At which biaxial strain in the (001) plane does the strain normal to the plane of ScNi2 (cubic Laves) come to -0.61 %, within 0.10 %? I answered this with calculations using PBEsol in VASP. Only -1, -0.5, +0.5 and +1 % can be used as settings.

I started at -1 %, which gives 1.11 %. At this point the result was too high. It is known that a crystal that is stretched in a plane usually gets thinner across it, so the next run used +0.5 % and gave -0.56 %. That is close enough to the target of -0.61 %, and no further runs were needed.